The question is at which pressure the lattice parameter a of Nb2VSi5Ge (I4mm) reaches 3.2669 Å, within 0.0030 Å. We answer it with PBE calculations in CP2K. The set of possible runs is limited to 0, 3, 6 and 9 GPa.

Starting at 6 GPa, the result is 3.2248 Å. The current value is too low. It is known that pressure usually shortens the lattice parameters. Following that, the next setting is 3 GPa, with a result of 3.2447 Å. A straight line through the last two results hits the target at roughly -0.3 GPa. The nearest setting to that is 0 GPa, which gives 3.2661 Å. That is within the tolerance, so the search ends here, after three runs.